We seek the pressure at which the change in volume per atom of Al2CoNi (P4/mmm) equals -1.986 % to within 0.100 %. The calculations use PBEsol as implemented in VASP. Runs are limited to 1.5, 3, 4.5 and 6 GPa, and no intermediate settings are available.

We begin at 4.5 GPa, which gives -2.324 %.

This is too low, and a single run does not show which way to go, so a second run is made at 3 GPa. It gives -1.581 %.

The settings 3 GPa and 4.5 GPa are neighbours, and their results bracket the target of -1.986 %. Neither result is within the tolerance, so no setting satisfies the search. The best available is 4.5 GPa, which gives -2.324 %, while a linear estimate places the target at about 3.8 GPa.